The task is to find the biaxial strain in the (001) plane that puts the volume per atom of SiGeN2O (P2_1) at 12.93 Å³, with a tolerance of 0.05 Å³. We calculate with LDA, using VASP. The available settings are -2.4, -1.2, 0, +1.2 and +2.4 %. There are no runs at any other setting.

We start at 0 %. That gives 12.69 Å³. The value so far is too low. Since stretching a crystal usually gives it more volume, the next setting to try is +1.2 %, on the side that this points to. It gives 12.90 Å³. This lies within the tolerance of the target, and the search is done.